This search goes through 12 crystals of four elements to find a formation energy of −0.35 eV/atom within 0.08 eV/atom. The calculations use MACE-MPA-0 in MACE 0.3.16, one candidate at a time.

The mean nearest-neighbour distance of each candidate is known from earlier calculations. The values are listed below.

| candidate | structure | mean nearest-neighbour distance (Å) |
|---|---|---|
| CuAg2Pd3Sn2 | Pmm2 | 2.8317 |
| Zn3AgSbO6 | R-3c | 1.9781 |
| TiSnAs2Se2 | Imm2 | 2.6016 |
| Hg2PbTe2Se | Imm2 | 2.8772 |
| Ba3LaRu2O9 | P6_3/mmc | 2.1879 |
| BaCaCd2O4 | P4/mmm | 2.3358 |
| CaCoAgAs2 | I-4m2 | 2.6728 |
| NbPbAsO6 | P312 | 1.9722 |
| LaB2ClO4 | P-1 | 1.6806 |
| ZnAlNO | Pca2_1 | 1.8853 |
| NiPd2RuGe2 | P-6m2 | 2.5167 |
| LaSn2PbO6 | R32 | 2.2155 |

Earlier results are available for crystals of four elements. They show that the formation energy mostly rises with the mean nearest-neighbour distance, so a larger mean nearest-neighbour distance points to a higher formation energy. This guides the selection.

The first calculation, for Hg2PbTe2Se, gives −0.22 eV/atom.

The value lies above the target. The next choice is CuAg2Pd3Sn2, with a smaller mean nearest-neighbour distance of 2.8317 Å. It gives −0.24 eV/atom.

Too high a result calls for a smaller mean nearest-neighbour distance. The candidate CaCoAgAs2, at 2.6728 Å, gives −0.33 eV/atom.

This value is within the tolerance. The search ends with this crystal, after three runs.